At which biaxial strain in the (001) plane does the in-plane stress of Sc2AsPO8 (I-4m2) come to 1.640 GPa, within 0.300 GPa? Calculations with PET-OMat-S, carried out in UPET, are used to answer this. A run may be performed at each of the settings -1.5, -0.75, +0.75 and +1.5 %, but at no other setting.

The first run, at +1.5 %, gives 2.903 GPa. The result so far is too high, and since more stretching needs more tensile stress, the setting −0.75 % is the appropriate next step. It gives −1.719 GPa. Taking the last two runs and assuming a straight line, the target is expected near +0.89 %. The nearest possible setting is +0.75 %, and it gives 1.523 GPa. This is within the tolerance, and the search ends here.